Using PBE in VASP 6.6.1, we calculate the defect formation energy of 11 zinc vacancies one at a time until we find one that reaches 3.4 eV within 0.1 eV. Each candidate's outward shift of the neighbours is already available from earlier calculations, and the table below sets these values out.

<table>
<tr><th>candidate</th><th>crystal structure</th><th>defect</th><th>mean outward shift of neighbours (Å)</th></tr>
<tr><td>Mg4ZnO5</td><td>R-3m</td><td>Zn vacancy, cell of 39 atoms</td><td>0.081</td></tr>
<tr><td>ZnBe3O4</td><td>Amm2</td><td>Zn vacancy, cell of 31 atoms</td><td>−0.007</td></tr>
<tr><td>ZnSiN2</td><td>P3m1</td><td>Zn vacancy, cell of 35 atoms</td><td>0.003</td></tr>
<tr><td>Zn2Ni3O8</td><td>P6_3mc</td><td>Zn vacancy (4-fold site), cell of 25 atoms</td><td>0.019</td></tr>
<tr><td>MgZnO2</td><td>P3m1</td><td>Zn vacancy, −1% biaxial strain in the (0001) plane, cell of 35 atoms</td><td>0.231</td></tr>
<tr><td>Zn2SeS</td><td>R3m</td><td>Zn vacancy (next to 1 S and 3 Se), cell of 27 atoms</td><td>−0.138</td></tr>
<tr><td>MgZn4O5</td><td>Cm</td><td>Zn vacancy (site 3 of 4), cell of 29 atoms</td><td>0.228</td></tr>
<tr><td>ZnS</td><td>R3m</td><td>Zn vacancy (site 5 of 5), cell of 29 atoms</td><td>−0.027</td></tr>
<tr><td>Mg2Zn5O7</td><td>R3m</td><td>Zn vacancy (site 3 of 5), cell of 41 atoms</td><td>0.238</td></tr>
<tr><td>Zn4CdSeS4</td><td>Imm2</td><td>Zn vacancy (site 4 of 4), cell of 29 atoms</td><td>0.012</td></tr>
<tr><td>Mg2ZnCdO4</td><td>P4mm</td><td>Zn vacancy, cell of 31 atoms</td><td>0.173</td></tr>
</table>

Earlier results for zinc vacancies show that those with a larger outward shift of the neighbours mostly have a higher defect formation energy, and this guides our choice among the candidates.

We start with the Zn vacancy in Mg4ZnO5, whose defect formation energy comes out as 5.2 eV. As the last result is too high, we pick the Zn vacancy in Zn2SeS, whose outward shift of the neighbours of −0.138 Å is smaller, and find 3.3 eV. That falls within the tolerance, so the search ends here with this crystal after two runs.